Workflow record: lattice parameter b of Y2AlSi2 (Immm) controlled by share of Si replaced by Ga

Runs with PET-OMat-S in UPET were made to find the share of Si replaced by Ga at which Y2AlSi2 (Immm) had a lattice parameter b of 5.737 Å, within 0.001 Å. Calculations could be carried out only at 0, 6.25, 10 and 16.67 %.

At 6.25 %, the first run gave 5.719 Å.

As the value fell short of the target and one run could not show the direction, a second run was made at 16.67 %. It returned 5.737 Å.

This was within the tolerance of the target, and the search ended after two runs.